Among 13 point defects in crystals that contain nitrogen, I looked for one with a defect formation energy of 8.6 eV within 0.3 eV, calculating the defect formation energy with PET-OMat-S in UPET for one candidate at a time. Table 1 lists the outward shift of the neighbours of each candidate, taken from earlier calculations.

```
candidate   crystal structure                                              defect  mean outward shift of neighbours (Å)
Si2GeSn3N8                 Pm           N vacancy (site 3 of 8), cell of 27 atoms                                  0.15
Al6C3N2                  R-3m  Al vacancy (next to 1 C and 3 N), cell of 32 atoms                                  0.16
ZrHf4CN4                  R3m           N vacancy (site 3 of 4), cell of 29 atoms                                  0.06
Hf2TaNbN4                P3m1          Hf vacancy (site 2 of 2), cell of 31 atoms                                  0.06
Ta2NbN3                Pmc2_1   Nb-on-Ta antisite (3-fold site), cell of 24 atoms                                  0.03
HfTiN2                 P4/mmm                        Hf vacancy, cell of 31 atoms                                  0.03
ZrSi5N8                   I-4          N vacancy (next to 3 Si), cell of 27 atoms                                  0.05
VMoN2                P6_3/mmc                         V vacancy, cell of 31 atoms                                  0.07
HfTaNb4N6                Amm2          Nb vacancy (site 2 of 4), cell of 23 atoms                                  0.07
GaAlN2                   P3m1          Al vacancy (site 1 of 2), cell of 31 atoms                                  0.21
Y2Sc3N5                  R-3m                         Y vacancy, cell of 29 atoms                                  0.17
Al3Ga2InN6                 Cm           N vacancy (site 1 of 6), cell of 23 atoms                                 -0.04
ScTiN2                   Pmmn                        Ti vacancy, cell of 31 atoms                                  0.11
```

I chose candidates using a trend seen in earlier results for point defects in crystals that contain nitrogen: those with a larger outward shift of the neighbours mostly also have a higher defect formation energy.

1. The first candidate was the Hf vacancy in Hf2TaNbN4, for which I obtained a defect formation energy of 2.4 eV.
2. That is too low. Moving to a larger outward shift of the neighbours, I calculated the Al vacancy in GaAlN2, whose outward shift of the neighbours is 0.21 Å, and found 8.7 eV.

This matches the target of 8.6 eV within the tolerance, so the search ended here after two runs.